For AuBi (NiAs type), the share of Bi replaced by In is varied until the volume per atom comes within 0.2 Å³ of 25.3 Å³. All runs use r2SCAN+SOC in the unnamed code. The settings that can be computed are 0, 16.7, 50, 83.3 and 100 %.

At 83.3 %, the first result is 22.8 Å³. The value is below the target. A second run at 16.7 % is needed to find the direction. It gives 25.2 Å³. That is within the allowed distance from 25.3 Å³. The search is complete.